### Which share of Al replaced by In gives AlN (zinc blende) the wanted Poisson's ratio

The Poisson's ratio of AlN (zinc blende) was to be brought to 0.31, within 0.01, by choosing the share of Al replaced by In. Each run used r2SCAN in VASP 6.6.1. Runs were possible only at 0, 25, 50, 75 and 100 %.

The first run, at 50 %, gave 0.29. One run below the target left the direction open, so the next was made at 25 %. It gave 0.27.

A straight line through the last two runs reached the target at about 75 %. The nearest available setting, 75 %, gave 0.31. That met the target of 0.31 within the tolerance, which closed the search.